The question is which of 12 crystals of space group P2 has a Debye temperature of 420 K, to within 6 K. To answer it, we calculate the Debye temperature candidate by candidate, using PBEsol in VASP 6.6.1.

Here is the mean nearest-neighbour distance for each candidate, as found in earlier calculations:

| candidate | mean nearest-neighbour distance (Å) |
|---|---|
| TaNbGa2O8 | 1.9260 |
| Si2GeSnO8 | 1.7965 |
| MgZnTe2O8 | 1.9289 |
| YScTa2O8 | 1.9654 |
| YScTaNbO8 | 1.9591 |
| LuYTa2O8 | 1.9724 |
| MgZnMo2O8 | 1.8579 |
| MgZnW2O8 | 1.8811 |
| LuTa2InO8 | 1.9678 |
| ZrHfTiSiO8 | 1.8787 |
| HfTi2SnO8 | 1.9465 |
| TaNbIn2O8 | 1.9610 |

We can use a trend seen in earlier results for crystals of space group P2. Those with a larger mean nearest-neighbour distance mostly have a lower Debye temperature, which tells us where to look.

For Si2GeSnO8, the first one we try, the Debye temperature is 761 K. The value is above the target. We move to a larger mean nearest-neighbour distance and pick LuYTa2O8, with 1.9724 Å, which gives 421 K. This crystal matches the target of 420 K, so we are done after two runs.